TaWN2 (P-6m2): finding the biaxial strain in the (0001) plane that gives the wanted density

We want the biaxial strain in the (0001) plane that brings the density of TaWN2 (P-6m2) to 16.029 g/cm³, give or take 0.040 g/cm³. Calculations with r2SCAN, run in VASP 6.6.1, are used to find it. Worth bearing in mind that runs are limited to -3.6, -2.4, -1.2 and 0 %.

Starting at 0 %, the result is 15.495 g/cm³. Current result too low. Physically, stretching a crystal usually lowers its density. That points towards -2.4 %, which returns 16.049 g/cm³. That is within the tolerance of the target, so the search stops here after two runs. An interpolation between the runs suggests that 16.029 g/cm³ itself would come at roughly -2.31 %.